# How to set the biaxial strain in the (001) plane so that TiGeO4 (I-4m2) reaches a chosen mean nearest-neighbour distance

We want the biaxial strain in the (001) plane at which TiGeO4 (I-4m2) has a mean nearest-neighbour distance of 1.908 Å, give or take 0.001 Å. The runs below use PBEsol in VASP. The settings available are -2.4, -1.2, 0, +1.2 and +2.4 %. No other values can be run.

I started at 0 %, which gives 1.902 Å.

At this point the result is too low. The physics helps here: stretching a crystal usually moves its atoms apart. So +2.4 % is the sensible next step, and it returns 1.908 Å.

That meets the target within the tolerance, and the search ends here.